We wish to know the strain along [100] under uniaxial stress at which the volume per atom of TaWSi4 (C2/m) comes to 13.96 Å³, give or take 0.03 Å³. Calculations with PBE, carried out in VASP 6.6.1, will settle the question. It should be borne in mind that the computations are limited to -3, -1.5, 0, +1.5 and +3 %.

At 0 % the calculation gives 14.20 Å³. Our value is too high at this stage. Since stretching a crystal usually gives it more volume, the next setting to try is −1.5 %, and it gives 14.07 Å³.

Drawing a straight line through the two most recent results, we expect the target near −2.8 %. We therefore run at −3 %, the closest setting to hand, and obtain 13.94 Å³. The value is now close enough to 13.96 Å³, and no further runs are needed.